Which biaxial strain in the (010) plane brings the in-plane stress of Na2SiO3 (Cmc2_1) to 1.4 GPa, within 0.3 GPa? Calculations with PBEsol+D3, carried out in SIESTA, settle this. Runs are possible at -2.4, -1.2, +1.2 and +2.4 % and at no other setting.

The first run, at −1.2 %, gives −1.3 GPa. At this stage the value is too low. Because more stretching needs more tensile stress, the search moves to +2.4 %. The result is 2.5 GPa. A linear estimate from the last two runs puts the target near +1.4 %. We run at +1.2 %, the closest available setting, and obtain 1.3 GPa. This lies within the tolerance. The search ends here.